We now ask which of 10 crystals of space group P422 has a shear modulus of 63 GPa, within 2 GPa, calculating the shear modulus for one candidate at a time with SevenNet-0 in SevenNet 0.13.0.

Before starting, we list the volume per atom of each candidate, which is known from earlier calculations.

| candidate | volume per atom (Å³) |
|---|---|
| CoPtW8Si2 | 14.9 |
| TiAl8CoCu2 | 15.1 |
| Th8Cd3Cu | 29.1 |
| In8Cu2AgAu | 21.9 |
| CoPdW8Si2 | 14.9 |
| In8NiAg3 | 22.3 |
| Th8CdCu3 | 26.7 |
| Nb8Ni2SiSn | 17.0 |
| In8Ni3Ag | 20.2 |
| CoCuW8Si2 | 14.5 |

Our choice is guided by earlier results for crystals of space group P422, in which a larger volume per atom mostly went along with a lower shear modulus.

Beginning with In8Ni3Ag, we find a shear modulus of 9 GPa.

As the last result is too low, we pick CoCuW8Si2, whose volume per atom of 14.5 Å³ is smaller, and find 64 GPa.

With this result inside the tolerance, we have found the crystal we were looking for.